## Tuning the volume per atom of TiPt (CsCl type) through the pressure

The volume per atom of TiPt (CsCl type) should come to 15.640 Å³, within 0.030 Å³. The question is which pressure achieves this, and MEAM calculations in LAMMPS 22 Jul 2025 settle it. The calculations could be run only at 0, 3, 6 and 9 GPa.

A first run at 0 GPa returns 16.079 Å³. A known effect guides the next step: pressure lowers the volume per atom. The value so far is too high. So the search moves to 6 GPa. That run gives 15.643 Å³. This result is close enough to the target of 15.640 Å³. The search is over after two runs.